At what biaxial strain in the (0001) plane does the minimum direct gap of GaIn3Se3S (P3m1) come to 0.33 eV, within 0.03 eV? Calculations with PBE+D3(BJ) in VASP answer this. The available settings are limited to -1.5, -0.75, 0, +0.75 and +1.5 %.

The first calculation is done at 0 %. It comes out at 0.46 eV.

Too high so far. To see which way the value moves, we make a second run at +0.75 %, which gives 0.32 eV.

The result is close enough to the target, so we are done after two runs.

Between the runs, the value would pass exactly 0.33 eV at about +0.696 %, judging by interpolation.